# Screening crystals of space group R3m for a set value of minimum direct gap

This report tracks a search among 13 crystals of space group R3m for a minimum direct gap of 4.45 eV within 0.20 eV, using LDA in GPAW, one candidate per run. The crystal structures were relaxed beforehand with PBEsol. The mean atomic mass of each candidate is already known:

```
candidate  mean atomic mass (u)
PbTiO3                     60.6
GaBP2                      35.6
CsS3Cl                     52.9
NaCNO                      16.3
TaCu3Se3S                  80.1
KClO3                      24.5
Si3Ge                      39.2
GeSe                       75.8
LiCNO                      12.2
AlIn3SbP3                  73.3
GaAgO2                     52.4
KBrO3                      33.4
KCNO                       20.3
```

In earlier results for crystals of space group R3m, the minimum direct gap is mostly smaller where the mean atomic mass is higher. This is used to pick candidates. The first candidate is PbTiO3, with a minimum direct gap of 2.15 eV. Below target. The next candidate, KBrO3, has a lower mean atomic mass of 33.4 u and gives 3.46 eV. Linear estimate from the last two results: mean atomic mass about 12.8 u. Nearest remaining: LiCNO, with 12.2 u, giving 4.68 eV. A straight line through the last two results puts the target at a mean atomic mass of about 16.2 u. Of the remaining candidates, NaCNO comes nearest (16.3 u) and gives 4.36 eV. NaCNO gives 4.36 eV, which meets the target of 4.45 eV. Total: four runs.